At which pressure does the lattice parameter b of Al3Co2CuW2 (Pmmm) reach 3.85 Å, within 0.01 Å? This is determined here through PET-MAD-S 1.6 calculations in UPET. Only the settings 0, 4, 8 and 12 GPa are accessible to the calculations.

The search begins at 0 GPa, which gives 3.88 Å. At this stage the result is too high. It is known that pressure usually shortens the lattice parameters. The search therefore moves to 8 GPa, where the value is 3.82 Å. The straight line through the previous two results meets the target at about 4.0 GPa. Taking the nearest available setting, 4 GPa, the value obtained is 3.85 Å. With this result inside the tolerance, the search stops.